For Al3GaO6 (R3), we look for the share of Al replaced by Sc that gives a density of 4.499 g/cm³ within 0.010 g/cm³. The density is calculated with MACE-MPA-0, using MACE 0.3.16. Only the following settings can be used in a run: 0, 33.3, 66.7 and 100 %.

The first run, at 0 %, gives 4.535 g/cm³. The result of the first run, made at the edge of the range of settings, was above the target. This leaves settings on one side only. Of these, 33.3 % is run next, with the result 4.479 g/cm³. Here the search stops without success. The closest result is 4.479 g/cm³, from 33.3 %. It is one of two neighbouring settings, 0 % and 33.3 %, whose results lie on either side of the target of 4.499 g/cm³. Neither is within the tolerance. A straight line between these two results meets the target at about 21 %.